The task was to identify, among 15 crystals that contain gallium, a crystal with a minimum direct gap of 0.97 eV ± 0.09 eV. I calculated candidates one by one using MS2 in VASP 6.6.1. I took the structures from an earlier relaxation at the PBEsol level.

Below, each candidate is shown with its mean atomic mass, known in advance.

```
candidate   structure  mean atomic mass (u)
AlGaIn2N4        P3m1                    48
GaInS3            R32                    56
Sc2GaIn2N5         Cm                    46
Y2Sc2GaN5         R3m                    41
AlGaInP3         P3m1                    51
LaGa2BiO6       P-3m1                    58
AlGaIn6P8          Pm                    65
AlGa4BN6         P3m1                    33
YGaN2            R-3m                    47
AlGaO3            R3c                    29
Sc4GaN5          I4/m                    32
GaIn3P4          Amm2                    67
AlGaIn6As8         Pm                    87
AlGa3As3P          Pm                    61
GaIn6P7           R3m                    70
```

Earlier results for crystals that contain gallium link the two properties: a higher mean atomic mass mostly means a smaller minimum direct gap. I pick the candidate accordingly.

1. Starting candidate: AlGa4BN6, result 2.56 eV.
2. The result is above the target. Next came LaGa2BiO6, with a higher mean atomic mass of 58 u, which gave 2.84 eV.
3. The result for LaGa2BiO6 moved away from the target, against the rule of thumb, so mean atomic mass alone does not settle the matter. I continued the search. Since the value exceeds the target, I took AlGaIn6As8, whose mean atomic mass is higher at 87 u. The result was 0.21 eV.
4. To bring the value up, I picked GaIn6P7, with a lower mean atomic mass (70 u), and got 0.92 eV.

With this result inside the tolerance, I have found the crystal, after four runs.